Using HSE06@PBE in GPAW, we search for the biaxial strain in the (110) plane that gives MgZn2CdSe4 (P-42m) a minimum direct gap of 1.830 eV, within a tolerance of 0.010 eV. The geometries come from an earlier relaxation with PBE. In this set of calculations, runs are possible at 0, +0.8, +1.6 and +2.4 % and nowhere in between.

At 0 %, the first result is 2.103 eV. We started at the edge of the range and landed too high. From here the search can only go one way, so we try +1.6 %. This gives 1.922 eV. A straight line through the last two runs reaches the target at about +2.41 %. The nearest available setting is +2.4 %, and it gives 1.827 eV. This is within the tolerance, and no further runs are needed.